This section determines, by r2SCAN-L calculations in VASP 6.6.1, the pressure that brings the band gap of AsCl3 (R-3) to 4.12 eV within 0.04 eV. Structures: relaxed with HSE06+D3 prior to these calculations. Calculations are available only at the following settings: 0, 1.5, 3 and 6 GPa.

Run 1: at 1.5 GPa, result 3.83 eV. The value falls short of the target, and the direction of the dependence is not yet known. A second run at 3 GPa gives 3.63 eV. From the last two runs a linear estimate gives about −0.7 GPa, so the next run is at 0 GPa, the nearest setting to it. It returns 4.13 eV. The deviation from 4.12 eV is within the tolerance. The search is complete after three runs.